This problem asks for the pressure that brings the lattice parameter b of V3GeN (Cmcm) to 9.818 Å, within 0.010 Å. Each run is a PBEsol calculation in the unnamed plane-wave code. Calculations can be carried out only at the following settings: 0, 2.5, 5, 7.5 and 10 GPa.

Starting at 0 GPa, the calculation gives 10.003 Å. It is known that pressure usually shortens the lattice parameters. As the value so far is too high, the next setting lies on the side this indicates, and the run at 2.5 GPa gives 9.937 Å. Drawing a straight line through the last two points puts the target near 7.0 GPa. The next run is therefore made at 7.5 GPa, the nearest available setting, and gives 9.821 Å. This lies within the tolerance of the target value, and no further runs are needed.